### Finding the share of Br replaced by I that gives LiBr (rock salt) a chosen transverse speed of sound

This search looks for the share of Br replaced by I that gives LiBr (rock salt) a transverse speed of sound of 1.87 km/s ± 0.02 km/s. The runs are made with PBEsol in Quantum ESPRESSO 7.5. Runs are possible only at 0, 25, 75 and 100 %.

A first calculation at 75 % yields 1.93 km/s. This is too high. One run does not show which way to go, so a second run follows at 100 %. It gives 1.86 km/s. This lies within the tolerance. The search ends after two runs. An exact value of 1.87 km/s would lie at about 96.4 %, by interpolation between the runs.